**Finding the biaxial strain in the (010) plane that gives BaZr2PbO6 (Pmm2) a target strain normal to the plane**

The study seeks the biaxial strain in the (010) plane at which BaZr2PbO6 (Pmm2) has a strain normal to the plane of 0.97 %, within 0.20 %. We run PBE in VASP to find it. Runs are available at -3, -1.5, +1.5 and +3 % and at no other setting.

The first run, at +1.5 %, gives -0.92 %.

It is known that a crystal that is stretched in a plane usually gets thinner across it. As the present result is too low, the search continues with -1.5 % and finds 0.97 %.

That meets the target of 0.97 % within the tolerance, and the search stops after two runs.